The question here is at which biaxial strain in the (0001) plane the in-plane stress of Hf2TiNbN4 (R3m) comes to 4.7 GPa, to within 0.9 GPa. Calculations with PBEsol in VASP 6.6.1 are used to find it. Calculations can be run only at the settings -2, -1, +1 and +2 %.

We start with -2 % and obtain -10.4 GPa. We know that more stretching needs more tensile stress. With the current value too low, this points to -1 % as the next setting, and the run there gives -5.0 GPa. If we draw a straight line through the last two results, it meets the target near +0.8 %. We therefore run at +1 %, the closest available setting, and obtain 4.4 GPa. Since this falls within the tolerance, the search ends after three runs.